### Dependence of the band gap of AlGa2N3 (P3m1) on pressure

The aim was to find the pressure for which the band gap of AlGa2N3 (P3m1) equals 2.58 eV within 0.02 eV. All runs used PBE+D3 in CP2K. All structures used here were relaxed beforehand with PBE. Calculations are available only at the following settings: 0, 3, 6 and 12 GPa.

An initial calculation at 0 GPa yields 2.19 eV. A value below the target at the limiting setting restricted the search to the settings on the opposite side. Accordingly, 3 GPa was chosen for the second run, and it gave 2.29 eV. Drawing a straight line through the two most recent runs gives an estimate of about 11.7 GPa. The nearest setting available is 12 GPa, which yields 2.57 eV. This agrees with the target of 2.58 eV within the tolerance, and the search ends after three runs.